Share of B replaced by In as a route to a target lattice parameter a in BN (zinc blende)

The question here is the share of B replaced by In at which BN (zinc blende) attains a lattice parameter a of 3.610 Å, within 0.070 Å, and it is answered by calculations with PET-MAD-S 1.6 in UPET. Runs could be performed at 0, 25, 75 and 100 % and at no other settings.

To begin with, a run at 75 % gives 4.631 Å.
This is too high, and one run does not show which way to go, so a second run is made at 0 %. It gives 3.605 Å.
The result falls within the tolerance, which concluded the search.
An interpolation between the runs puts exactly 3.610 Å at about 0.4 %.